### Locating the pressure at which ZrHf3O8 (Cmmm) reaches a target density

The question is which pressure brings the density of ZrHf3O8 (Cmmm) to 9.75 g/cm³, within 0.01 g/cm³. Calculations with MACE-MPA-0 in MACE answer it. Runs are available only at 0, 2.5, 5 and 7.5 GPa.

The first run, at 0 GPa, gives 9.48 g/cm³. The value is too low. Since pressure raises the density, the next setting is 5 GPa, which gives 9.66 g/cm³. The last two runs, joined by a straight line, put the target near 7.5 GPa. The run at 7.5 GPa, the closest setting available, gives 9.75 g/cm³. The target is 9.75 g/cm³, and this result is within tolerance. The search ends after three runs.